# Determination of the share of Se replaced by O at which ZnSe (zinc blende) attains a specified Debye temperature

Calculations with PET-OMAD-S in UPET are carried out at several values of the share of Se replaced by O until the Debye temperature of ZnSe (zinc blende) lies within 6.00 K of 273.61 K. Calculations are available at the following settings only: 0, 25, 50, 75 and 100 %.

The initial run is made at 100 % and gives 382.73 K. At the extreme setting used first, the value was too high. This leaves only the settings on one side to be tried. The run at 75 % gives 305.16 K. The change was in the right direction but too small, and 50 %, further along, is tried next, giving 298.02 K. The last step went the right way but not far enough, so the next run is at 25 %, further on. It gives 294.86 K. The previous step moved towards the target without reaching it. Continuing to 0 % yields 269.66 K. This falls within the tolerance of the target, so the search ends. Interpolated between the calculated points, a value of exactly 273.61 K lies at about 3.9 %.